The question is which biaxial strain in the (001) plane brings the mean nearest-neighbour distance of Al5Ni2Ru3 (P2/m) to 2.5093 Å, within 0.0006 Å. Calculations with r2SCAN in VASP 6.6.1 answer it. The set of possible settings is limited to -0.75, 0, +0.75 and +1.5 %.

At 0 %, the first result is 2.5075 Å. The value so far is too low. It is known that stretching a crystal usually moves its atoms apart. This points to +0.75 %. The run there gave 2.5106 Å. No available setting hits 2.5093 Å within the tolerance. The target lies between the results for 0 % and +0.75 %. The closest is +0.75 %, with 2.5106 Å. Interpolating linearly between 0 % and +0.75 % gives about +0.44 %.